### Selecting from indium-doped crystals that contain tellurium by substitution energy

The question was which of 11 indium-doped crystals that contain tellurium came to a substitution energy of 0.5 eV, within 0.1 eV. Candidates were calculated one after the other with r2SCAN+D3(BJ) in VASP.

The table below records the distance to the site's neighbours of the candidates, taken from earlier calculations.

\begin{tabular}{lrrr}
\hline
candidate & crystal structure & defect & mean distance to neighbours (Å) \\
\hline
ZnSnTe2 & R3m & In-doped, cell of 28 atoms & 2.80 \\
ZrHfTeSe3 & Pm & In-doped, cell of 24 atoms & 2.80 \\
WMoTeSe3 & P3m1 & In-doped, cell of 24 atoms & 2.80 \\
VWTe2S2 & P-6m2 & In-doped, cell of 24 atoms & 2.61 \\
Hf2TeSeS2 & Pm & In-doped, cell of 24 atoms & 2.78 \\
TiTe2 & CdI2 type & In-doped, cell of 27 atoms & 2.92 \\
ZrSnTe4 & P-3m1 & In-doped, cell of 24 atoms & 2.94 \\
CdPbTe2 & R3m & In-doped, cell of 28 atoms & 2.88 \\
WMoTeS3 & P3m1 & In-doped, cell of 24 atoms & 2.57 \\
NbTe2 & C2/m & In-doped, cell of 27 atoms & 2.94 \\
ZrHfTe2Se2 & P-3m1 & In-doped, cell of 24 atoms & 2.94 \\
\hline
\end{tabular}

For indium-doped crystals that contain tellurium, earlier results showed distance to the site's neighbours and substitution energy moving in opposite directions: where the distance to the site's neighbours was larger, the substitution energy was mostly lower. The candidates were chosen accordingly. First candidate: In-doped WMoTeS3. Its substitution energy came out as 4.2 eV. Above target, so the search went to In-doped CdPbTe2, whose distance to the site's neighbours of 2.88 Å is larger. Result: 0.2 eV. Too low, so a crystal with a smaller distance to the site's neighbours was taken next: In-doped ZnSnTe2 (distance to the site's neighbours 2.80 Å). It gave 0.5 eV. That matched the target of 0.5 eV within the tolerance, and the search among crystals stopped here.